Among 10 crystals that contain tantalum, the one with a volume per atom of 15.09 Å³, within 1.00 Å³, is sought. The volume per atom is calculated for one candidate at a time, with PBE in the unnamed code. The mean atomic mass of each candidate is available beforehand. It is shown here.

```
candidate,structure,mean atomic mass (u)
TaW2Ge3,P6_3/mcm,128
TaAu2,I4_1/amd,192
Ta2N,P6/mmm,125
Ta2SbN,R-3m,124
Ta2AlN2,P6/mmm,83
Ta4H3,P-42m,104
Cs3Ta,Cu3Au type,145
TaW3O4,Im-3m,100
Ta2B2O,P4/mmm,80
Sr3Ta2O,P6/mmm,107
```

It has been found for crystals that contain tantalum that, where the mean atomic mass is higher, the volume per atom is mostly larger as well. This guides the search.

The first choice is TaW2Ge3, with a result of 16.32 Å³.

The result is too high. A lower mean atomic mass is therefore sought. Ta2SbN is chosen (124 u), and it gives 15.86 Å³.

This crystal meets the requirement. The search is finished after two runs.